It is to be determined at which biaxial strain in the (001) plane the minimum direct gap of Mg2SO (P4/mmm) is 5.783 eV, with a tolerance of 0.005 eV. TASK calculations in GPAW 26.7.0 are used for this. Before the values were calculated, the structures were relaxed with PBEsol. For this question, results can be obtained at -1, -0.5, 0, +0.5 and +1 % only.

A first run was made at 0 %, giving 5.755 eV. As the value is too low and the direction could not yet be judged, a second run was carried out at -1 %. A value of 5.805 eV was obtained.

Drawing a straight line through the last two results gives about -0.56 % for the target. At -0.5 %, the nearest setting available, 5.780 eV was found. This agrees with the target of 5.783 eV within the tolerance. The search is therefore completed, after three runs.

The runs reported so far are collected in the following table, in the order in which they were made.

```
strain (%)  minimum direct gap (eV)
0                             5.755
-1                            5.805
-0.5                          5.780
```